Which of 13 crystals of space group R-3m has a longitudinal speed of sound of 7.431 km/s, within 0.100 km/s? The longitudinal speed of sound is calculated for one candidate at a time with MACE-MPA-0 in MACE 0.3.16. The following table gives, for each candidate, the mean nearest-neighbour distance as found in earlier calculations.

| candidate | mean nearest-neighbour distance (Å) |
|---|---|
| CaLaPO | 2.50 |
| Y4GaN5 | 2.38 |
| Zr3HfO8 | 2.21 |
| CaZrP2 | 2.73 |
| Cs4SeS | 3.59 |
| KSbO2 | 2.50 |
| Hf3Si3N8 | 1.90 |
| Mn2Fe5 | 2.46 |
| YScIn2N4 | 2.35 |
| Hf8B3NO4 | 2.30 |
| Hf5SnN8 | 2.11 |
| Co2PtRh | 2.62 |
| Ti5C2N3 | 2.12 |

For crystals of space group R-3m, earlier calculations indicate that the longitudinal speed of sound is mostly lower where the mean nearest-neighbour distance is larger. The selection of candidates follows this trend.

For CaLaPO, the first candidate, the longitudinal speed of sound comes out at 5.110 km/s. The value lies below the target, so Hf3Si3N8, whose mean nearest-neighbour distance of 1.90 Å is smaller, is calculated next, giving 7.417 km/s. That result is within the tolerance, and this crystal is therefore the one sought.